## Searching crystals that contain sulfur for a wanted shear modulus

Out of 9 crystals that contain sulfur, which one has a shear modulus of 14 GPa (within 1 GPa)? To find out, we calculated the shear modulus for the candidates one after the other, using PBE+D4 in CP2K. The table below lists the mean nearest-neighbour distance of each candidate, taken from earlier calculations.

```
candidate	structure	mean nearest-neighbour distance (Å)
Li2S	antifluorite	2.4411
ZnHgS2	P-4m2	2.4023
Cd2SeS	P-4m2	2.5858
Cd4Se3S	P-43m	2.6019
Cu2S	antifluorite	2.3826
La2Se2S	P-6m2	2.9007
In2SeS	P-6m2	2.6037
CdHgTeS	Pmm2	2.6443
Al2SeS	P-6m2	2.3825
```

Earlier results for crystals that contain sulfur show that those with a larger mean nearest-neighbour distance mostly have a lower shear modulus. We used this to guide which candidate to try.

For ZnHgS2, our first candidate, we get a shear modulus of 21 GPa.

This is too high, so next we tried a crystal with a larger mean nearest-neighbour distance: Cd2SeS, whose mean nearest-neighbour distance is 2.5858 Å. It gives 15 GPa.

Since this is within the tolerance of the target, we can stop here.